The aim is a volume per atom of 26.752 Å³ (tolerance 0.600 Å³) for GeO2 (P3_121), to be reached by varying the share of O replaced by Se. Calculations use SevenNet-0 in SevenNet 0.13.0. Only the settings 0, 66.7, 83.3 and 100 % are admissible for the calculations.

The first run, at 0 %, gives 14.319 Å³.

The opening run at the edge of the range produced a value that is too low. With one side excluded, the search continues at 83.3 %, which yields 26.723 Å³.

No further adjustment is required, as this result meets the tolerance.